The question now is at which shear strain between [001] and [100] the maximum zone-centre phonon frequency without LO shift of LuScAs2O8 (I-4m2) reaches 918.5 cm⁻¹, to within 0.4 cm⁻¹. I answer it with r2SCAN calculations in the unnamed code. For this question I work with the settings 0, +1.5, +3 and +4.5 % only, because those are the ones at which a run can be done.

To start, I take 0 % and get 914.7 cm⁻¹. My first run used a setting at one end of the range, and the value came out too low. That leaves settings on one side only, so I try +3 % next, which gives 918.2 cm⁻¹. The result lies within the tolerance of the target, so I am done after two runs.